Screening crystals that contain silicon by band gap

Our target is a band gap of 4.67 eV, within 0.20 eV, among 13 crystals that contain silicon. The band gap is calculated one crystal at a time with PW91 in SIESTA. For the structures, we relied on a prior relaxation with LDA.

For each candidate we already know the mean atomic mass, shown in the table below.

\begin{tabular}{lrr}
\hline
candidate & structure & mean atomic mass (u) \\
\hline
Si4GePbN8 & R3m & 36.0 \\
NiPtSiGe & P2\_1 & 88.6 \\
ZrSi3O8 & Cmmm & 25.3 \\
Si2GeN4 & P1 & 26.4 \\
TiTaSi4 & Pmma & 56.9 \\
Zr2Ni2SiGe3 & Pm & 68.2 \\
ZrSi4GeN8 & R3m & 27.7 \\
HfSi4GeN8 & R3m & 34.0 \\
TiSiGe & Fdd2 & 49.5 \\
Ni3PdSiGe3 & Pm & 66.1 \\
Ti5TaSi2C4 & P-3m1 & 43.7 \\
In2Si2O7 & C2/m & 36.2 \\
Si3N4 & P31c & 20.0 \\
\hline
\end{tabular}

Earlier results for crystals that contain silicon show that those with a higher mean atomic mass mostly have a smaller band gap. We use this to guide the choice. The first candidate is ZrSi4GeN8, and its band gap comes out as 1.32 eV. Since the result is below the target, we pick Si3N4, with a lower mean atomic mass of 20.0 u. Result: 4.68 eV. That matches 4.67 eV within the tolerance, so this crystal is our answer.